# The band gap of Cs2HF (R-3m) as a function of strain along [0001] under uniaxial stress

The question is at which strain along [0001] under uniaxial stress the band gap of Cs2HF (R-3m) reaches 4.11 eV, within 0.01 eV. Calculations with HSE06@PBE in GPAW answer it. The calculations rest on structures relaxed earlier with PBE. Calculations are available only at -1.2, 0, +1.2 and +2.4 %, so the answer must be chosen from these settings.

The search begins at 0 % with a value of 4.20 eV. The result lies above the target, but one run cannot tell which way the setting should move. A run at +2.4 % gives 4.11 eV. The target of 4.11 eV is thereby reached within the tolerance, after two runs in total.